**Search over thickness of a film with (001) faces for a target mean nearest-neighbour distance of ZrPt (Cmcm)**

For ZrPt (Cmcm), the question is which thickness of a film with (001) faces gives a mean nearest-neighbour distance of 2.700 Å within 0.001 Å. Each run is a PBEsol calculation in VASP. The entries for this crystal cover 6.4, 8.5, 10.7 and 12.8 Å and no other settings.

The search begins at 6.4 Å with a result of 2.683 Å.

Because the first run, at the end of the range, gave too low a value, all remaining candidates lie on one side. The next is 10.7 Å, with a result of 2.700 Å. The run at 10.7 Å gives 2.700 Å, which meets the target of 2.700 Å.